This entry seeks the share of Sn replaced by Hf at which Si2GeSn3N8 (Pm) has a density of 6.55 g/cm³. A deviation of 0.08 g/cm³ is accepted. The runs use PET-OMat-S in UPET. The permitted settings are 0, 33.3, 66.7 and 100 %. Runs at other settings are not possible.

The search starts at 66.7 %. The value there is 6.08 g/cm³.

The result is too low. A second point is needed to find the direction. At 0 % the value is 5.04 g/cm³.

A straight line through the two latest points reaches the target at roughly 97 %. The setting 100 % comes closest. The run there gives 6.58 g/cm³.

The run at 100 % gives 6.58 g/cm³. This is close enough to 6.55 g/cm³. In total, three runs were needed.